For Cd4TeSeS2 (Pm), we look for the share of Cd replaced by Mg that brings the mean nearest-neighbour distance to 2.577 Å, within 0.003 Å. The runs are done with PBEsol in VASP. Runs can only be done at 0, 12.5, 50, 87.5 and 100 %. Nothing in between is available.

Starting at 87.5 %, the calculation returns 2.510 Å. With the value too low and no trend from one run, the next calculation at 12.5 % gives 2.568 Å. From a linear estimate through the last two points, the target lies near 1 %. The closest available setting, 0 %, yields 2.576 Å. This meets the tolerance, which ends the search after three runs.